### Tuning the work function of NbC (rock salt) by thickness of a film with (001) faces

This entry seeks the thickness of a film with (001) faces at which NbC (rock salt) has a work function of 3.505 eV. A deviation of 0.020 eV is accepted. The runs use PBE in GPAW 26.7.0. Only the settings 4.5, 6.7, 9 and 11.2 Å are available for runs.

At 11.2 Å the result is 3.691 eV. The opening run used the extreme setting at one end. Its value lay above the target. The remaining candidates all lie on one side of it. Of these, 6.7 Å comes next. It yields 3.514 eV. This value counts as a match for the target of 3.505 eV. The search ends here.